Goal: find, among 11 crystals of space group R3m, a crystal with a formation energy of −1.1243 eV/atom, within 0.0400 eV/atom. We run rev-vdW-DF2 in Quantum ESPRESSO 7.5 on one candidate at a time.

Let's start from what we have: the volume per atom of every candidate, known from earlier calculations.

| candidate | volume per atom (Å³) |
|---|---|
| RuPbN2 | 15.860 |
| PdBrCl | 22.379 |
| BaRuN2 | 16.918 |
| HfSi4Ge4C | 19.460 |
| GeAs2Te2S2 | 23.797 |
| GaGe3BiTe6 | 28.747 |
| Sc2GeTe3Se | 29.410 |
| W2Se3S | 20.000 |
| SrPbAsI | 34.609 |
| ZnSnSeS | 26.080 |
| PtSiSnC | 15.408 |

Looking at earlier results for crystals of space group R3m, we see that a larger volume per atom usually comes with a lower formation energy. That tells us where to look.

Our first calculation is for W2Se3S, and it gives −0.6545 eV/atom.

The value being too high, the search turns to ZnSnSeS, which has a larger volume per atom (26.080 Å³). Its calculated value is −0.5179 eV/atom.

So ZnSnSeS took us further from the target, even though volume per atom said otherwise. Volume per atom is only a rough guide, and the search continues. Since the result is above the target, we pick SrPbAsI with its larger volume per atom of 34.609 Å³. That gives −1.1182 eV/atom.

That's within the tolerance of the target, so we have found our crystal.